# Dependence of the mean nearest-neighbour distance of CdF2 (fluorite) on pressure

We determine the pressure at which the mean nearest-neighbour distance of CdF2 (fluorite) reaches 2.3147 Å, within 0.0040 Å, using PBE+D3 calculations in SIESTA. Calculations are available only at 0, 4, 8 and 12 GPa.

Starting at 0 GPa, we obtain 2.3651 Å.

It is known that pressure usually brings the atoms closer together. As the result was too high, the search moved to 4 GPa and obtained 2.3383 Å.

The linear estimate from the last two runs places the target near 7.5 GPa. We run at 8 GPa, the closest available setting, and obtain 2.3141 Å.

This result lies within the tolerance, which ends the search after three runs.